### A search of crystals that contain titanium for a chosen maximum zone-centre phonon frequency without LO shift

The question is which of 10 crystals that contain titanium has a maximum zone-centre phonon frequency without LO shift of 400.1 cm⁻¹, within 9.0 cm⁻¹. The maximum zone-centre phonon frequency without LO shift is calculated with MACE-MPA-0 in MACE, one candidate at a time. Earlier calculations have already provided the mean nearest-neighbour distance of every candidate, summarised in the table that follows.

| candidate | mean nearest-neighbour distance (Å) |
|---|---|
| CaMgTi2P4 (P4/mmm) | 2.6143 |
| TiMoN (I-4m2) | 2.0921 |
| TiNbMo2N4 (P3m1) | 2.1540 |
| Ti2MoCN2 (P-3m1) | 2.1246 |
| ZrTiCrN3 (P3m1) | 2.1192 |
| HfTiNb2N4 (P2/m) | 2.1741 |
| Ti3CN2 (Immm) | 2.1232 |
| ZrTi2Pb3O9 (Cmmm) | 2.1080 |
| Ti2NbSi6 (C222) | 2.5494 |
| TiNbO4 (P2_1/c) | 2.0131 |

For crystals that contain titanium, earlier calculations indicate that where the mean nearest-neighbour distance is larger, the maximum zone-centre phonon frequency without LO shift is mostly lower. This trend steers the search.

First to be calculated is Ti2MoCN2, which comes out at 643.9 cm⁻¹. The value is too high, which points to a larger mean nearest-neighbour distance. The next choice, Ti2NbSi6 at 2.5494 Å, yields 396.8 cm⁻¹. The calculation for Ti2NbSi6 gives 396.8 cm⁻¹, close enough to 400.1 cm⁻¹. In all, two runs were needed.